The biaxial strain in the (001) plane is sought at which InCuGeSe4 (I-4) has a volume per atom of 24.59 Å³, within 0.04 Å³, using calculations with PBEsol in Quantum ESPRESSO. No settings other than -2, -1, 0, +1 and +2 % were accessible to the calculations.

The initial run at 0 % yields 24.83 Å³. Since stretching a crystal usually gives it more volume and the present value is too high, -2 % is the natural next setting. It yields 24.37 Å³. A straight line through the last two runs reaches the target at about -1.0 %. The nearest available setting, -1 %, gives 24.57 Å³. The result meets the target of 24.59 Å³ within the tolerance, so the search stops here.